The aim is to find the strain along [0001] under uniaxial stress at which the band gap of ZnBeTeSe (R3m) reaches 2.305 eV, within 0.006 eV. This is determined by calculations with HSE06@PBE in GPAW. The structures used here had been relaxed previously with a separate method, PBEsol. The setting can take only the values 0, +1, +2 and +3 %, and no others are available for calculation.

The initial run is made at 0 % and gives 2.326 eV. At the limit of the range the value obtained was higher than required. The search therefore moves inward to +1 %, for which the calculation gives 2.303 eV.

This result lies within the tolerance, and the search ended. An interpolation between the runs gives about +0.91 % for exactly 2.305 eV.